Locating a specified band gap among crystals of space group Imm2 that contain phosphorus

For 15 crystals of space group Imm2 that contain phosphorus, the band gap is calculated with LDA in SIESTA 5.4.2, candidate by candidate, until one reaches 0.311 eV within 0.060 eV. The table below collects the formation energy of all candidates, as obtained in earlier calculations.

| candidate | formation energy (eV/atom) |
|---|---|
| Ga2BP3 | -0.3069 |
| Ga3AsP2 | -0.3728 |
| Ga4AsPN2 | 0.3937 |
| AlGaInP3 | -0.3864 |
| In2BP3 | -0.0866 |
| B3PN2 | -0.9496 |
| Ga2InAsP2 | -0.3015 |
| AlGa2AsP2 | -0.4317 |
| Al4AsPN2 | 0.0820 |
| In3AsP2 | -0.2041 |
| Ga3In2Sb3P2 | -0.1630 |
| B4AsPN2 | 0.2526 |
| Al3AsP2 | -0.5732 |
| Ga2InP3 | -0.3203 |
| TaNbP2 | -1.0848 |

Among crystals of space group Imm2 that contain phosphorus, a higher formation energy mostly goes with a smaller band gap, according to earlier results. This guides the choice of candidates. First calculated is AlGaInP3. Its band gap comes out as 1.414 eV. The result is too high, so the next candidate has a higher formation energy: Ga4AsPN2, with 0.3937 eV/atom. It gives 0.000 eV. From the last two results, a linear estimate puts the target at about 0.2221 eV/atom in formation energy. Among those left, B4AsPN2 is nearest at 0.2526 eV/atom, and its result is 0.000 eV. Since the value is below the target, a crystal with a lower formation energy is chosen next. This is Al4AsPN2, at 0.0820 eV/atom, and it gives 0.000 eV. The result lies below the target. Next is Ga3In2Sb3P2, whose formation energy of -0.1630 eV/atom is lower, and the calculation gives 0.229 eV. Linear estimate from the last two results: a formation energy of about -0.2507 eV/atom. Nearest candidate left: In3AsP2, with -0.2041 eV/atom, giving 0.350 eV. The result is close enough to the target, and the search stops at this crystal.